## Which of the crystals that contain thallium has the wanted volume per atom

We have 12 crystals that contain thallium. We want one whose volume per atom is 16.330 Å³, give or take 0.900 Å³. Candidates are calculated one by one with r2SCAN in GPAW.

The mean atomic mass is already known for every candidate. It is listed below.

```
candidate     structure  mean atomic mass (u)
GaTlTeSe           P4mm                   120
InTlS2             R-3m                    96
TlO4F             F-43m                    48
Tl2SnAs2S6          P-3                    79
NaGa2TlTe4         I422                   110
TlCu2Se2         I4/mmm                    98
TlPbI2Br           Pmmm                   149
TlBr        zinc blende                   142
InTlS2         P6_3/mmc                    96
AlTlAsP            P3m1                    84
CaTl2Sn          P4/mmm                   142
TlCuTe2           I-42d                   131
```

Earlier work on crystals that contain thallium helps here. In those crystals, the volume per atom mostly rises as the mean atomic mass rises. So we pick candidates accordingly.

The first candidate is InTlS2 (R-3m). Its volume per atom comes out at 24.136 Å³. The result is above the target. We move to Tl2SnAs2S6, with a lower mean atomic mass of 79 u. Its result is 25.857 Å³. Tl2SnAs2S6 does not follow the rule of thumb. Its result is further from the target. Other things besides the mean atomic mass matter, so we press on. A lower mean atomic mass should bring the value down. So we try TlO4F, at 48 u. The result is 16.049 Å³. That is the crystal we wanted. It took three runs.